Among 12 crystals that contain strontium, we look for a band gap of 1.1 eV, to within 0.1 eV, running PBEsol in Quantum ESPRESSO 7.5 for one candidate after another.

Earlier calculations give the formation energy of each candidate:

```
candidate            formation energy (eV/atom)
SrCaGa8 (Cmmm)                          -0.4180
Sr2CrCuO4 (P4/mmm)                      -2.0019
SrCaOsH6 (F-43m)                        -0.6460
SrTe2C2N2 (C2/c)                        -0.0839
Sr3HfSnO7 (I4mm)                        -2.8811
BaSrHfSnO6 (F-43m)                      -2.8936
Sr2RhS2O2 (I4/mmm)                      -1.6372
Sr3LaTa3O12 (R3m)                       -3.1613
SrZnNF (P4/nmm)                         -1.6124
SrZrHfPbO6 (R3m)                        -2.9943
SrRu2PbO6 (Amm2)                        -1.4534
BaSr3Sn4O12 (Im-3m)                     -2.2501
```

Earlier results for crystals that contain strontium show that those with a higher formation energy mostly have a smaller band gap. This guides the choice. The first candidate is Sr2RhS2O2, and its band gap comes out as 0.0 eV. That is too low, so a crystal with a lower formation energy is next: BaSr3Sn4O12, whose formation energy is -2.2501 eV/atom. It gives 1.1 eV. The search ends here, after two runs: this crystal meets the target, 1.1 eV.